PBE calculations in CP2K are used to find the pressure that gives Na2MgC2O6 (R-3) a density of 2.71 g/cm³. A result within 0.01 g/cm³ counts as a match. Calculations can be run at 0, 2.5, 5 and 7.5 GPa and at no other settings.

Starting at 0 GPa gives a value of 2.61 g/cm³.
The last result was too low. The choice of the next setting follows from the fact that pressure raises the density. That setting is 5 GPa. It yields 2.79 g/cm³.
The last two points, joined by a straight line, meet the target at about 2.8 GPa. The closest setting on offer is 2.5 GPa. There the value is 2.71 g/cm³.
This lies close enough to the target of 2.71 g/cm³. The search stops after three runs.